For GaAlP2 (P-4m2), the biaxial strain in the (001) plane is varied until the volume per atom comes to 20.25 Å³ within 0.03 Å³. Method: LDA, program: SIESTA 5.4.2. No settings other than -1, 0, +1 and +2 % can be run.

The search begins at 0 %, which gives 20.02 Å³. The value so far is too low. Since stretching a crystal usually gives it more volume, the next setting was taken on the side this indicates: +1 %, which gave 20.23 Å³. This meets the target: +1 %, with 20.23 Å³, after two runs.